Among 9 crystals of space group P-4m2 that contain nitrogen, a crystal with an estimated Vickers hardness of 27.5 GPa, within 1.0 GPa, is sought. Each estimated Vickers hardness comes from a PET-MAD-S 1.6 calculation in UPET, done one candidate after another. Earlier calculations give the volume per atom for each candidate, as listed below.

```
candidate    volume per atom (Å³)
GaInN2                       13.4
Al2PN                        14.7
GaAlN2                       10.9
InAlN2                       12.8
Al2In4Sb4PN                  27.6
Ga2PN                        15.5
In4Sb3N                      28.9
B2PN                          8.8
AlBN2                         8.0
```

Among crystals of space group P-4m2 that contain nitrogen, a larger volume per atom has mostly gone with a lower estimated Vickers hardness in earlier results. The search uses this as a guide.

The first candidate is GaInN2, with an estimated Vickers hardness of 11.7 GPa. AlBN2 follows, as its volume per atom of 8.0 Å³ is smaller and the last result was too low. The result is 28.7 GPa. Using a straight line through the last two results, the target volume per atom is about 8.4 Å³. Among the remaining candidates B2PN is closest, at 8.8 Å³, and yields 28.1 GPa. This matches the target of 27.5 GPa within the tolerance, and after three runs the crystal sought has been found.